Target: a transverse strain of 0.43 % for HfTi2V3N6 (C2/m), within 0.04 %. The setting varied is strain along [001] under uniaxial stress, and the transverse strain is calculated with PET-OMAD-S using UPET 0.3.1. Runs are available only at -2, -1, +1 and +2 %.

At +1 %, the starting point, the result is −0.18 %.

So far the value is too low, and a crystal that is stretched in one direction usually shrinks across it. On that basis −2 % is next. Outcome: 0.41 %.

This lies within tolerance of the target of 0.43 %, and the search ends after two runs.